At which biaxial strain in the (001) plane does the mean nearest-neighbour distance of AlInSbP (Pmm2) reach 2.528 Å, within 0.002 Å? This is determined by calculations with PBE in GPAW. No settings other than -2, -1, 0, +1 and +2 % can be run.

A first run at 0 % gives 2.547 Å.
Because stretching a crystal usually moves its atoms apart, and the value obtained so far is too high, the search was moved to −1 %. This run gave 2.538 Å.
A straight line through the last two runs reaches the target at about −2.1 %. The nearest available setting, −2 %, gives 2.528 Å.
This meets the target of 2.528 Å within the tolerance. No further runs were made.